**Finding a crystal with a chosen change in volume per atom among point defects in crystals that contain molybdenum**

Which of 10 point defects in crystals that contain molybdenum has a change in volume per atom of 0.9 %, within 0.1 %? To find out, I calculated the change in volume per atom with r2SCAN+D3(BJ) in VASP 6.6.1 for one candidate after another. The table below lists the distance to the site's neighbours of each candidate, taken from earlier calculations.

| candidate | crystal structure | defect | mean distance to neighbours (Å) |
|---|---|---|---|
| Mo4TeSe5S2 | P3m1 | P-doped, cell of 36 atoms | 2.42 |
| MoSeS | P-3m1 | 8.33% Sb | 2.77 |
| W2Mo2TeS7 | P3m1 | N-doped, cell of 36 atoms | 2.01 |
| Mo4Te3S5 | Cm | 25% Sc | 2.65 |
| NbW2MoSe8 | Pmm2 | S-doped, cell of 24 atoms | 2.42 |
| TaReMo2S8 | Pmm2 | N-doped, cell of 24 atoms | 2.00 |
| TiWMoS6 | P3m1 | 4.17% As | 2.53 |
| Ta2Mo2Se7S | P3m1 | 14.3% As | 2.50 |
| TaMoSe4 | P-3m1 | P-doped, cell of 36 atoms | 2.43 |
| WMoS4 | Pmmn | 12.5% Al | 2.40 |

Among point defects in crystals that contain molybdenum, the earlier calculations mostly pair a larger distance to the site's neighbours with a larger change in volume per atom. I applied this rule only to point defects in crystals that contain molybdenum when choosing the next candidate. The first candidate was N-doped W2Mo2TeS7. Its change in volume per atom came out as -1.1 %. To bring the value up, I turned to a crystal with a larger distance to the site's neighbours. That was WMoS4 with 12.5% Al, at 2.40 Å, which gave 0.5 %. A straight line through the last two results puts the target at a distance to the site's neighbours of about 2.50 Å. Of the candidates left, Ta2Mo2Se7S with 14.3% As comes nearest with 2.50 Å, and it gave -0.5 %. Here Ta2Mo2Se7S with 14.3% As went the wrong way, contrary to the rule of thumb. Clearly more than the distance to the site's neighbours matters, and I went on from there. To bring the value up, I turned to a crystal with a larger distance to the site's neighbours. That was MoSeS with 8.33% Sb, at 2.77 Å, which gave 0.8 %. This crystal is the one I was looking for, so the search ends here.